Determination of the biaxial strain in the (001) plane that sets the mean nearest-neighbour distance of CoNi3Si8 (Pmmm)

Question: at which biaxial strain in the (001) plane does the mean nearest-neighbour distance of CoNi3Si8 (Pmmm) reach 2.2971 Å, within 0.0020 Å? Calculations with PET-MAD-S 1.6 in UPET 0.3.1 are used to answer it. The settings at which a run can be performed are -2, -1, 0, +1 and +2 %, and no intermediate values are available.

The search starts at 0 %, which gives 2.3006 Å. With the result too high, the search turns to the side indicated by physics: stretching a crystal usually moves its atoms apart. Accordingly, -1 % is run next and returns 2.2914 Å. Neither -1 % nor 0 % reaches the tolerance, although the target of 2.2971 Å lies between their results and the two settings are neighbours. The search therefore ends without a match. Closest: 0 %, with 2.3006 Å. By linear interpolation, the target would be reached at about -0.4 %.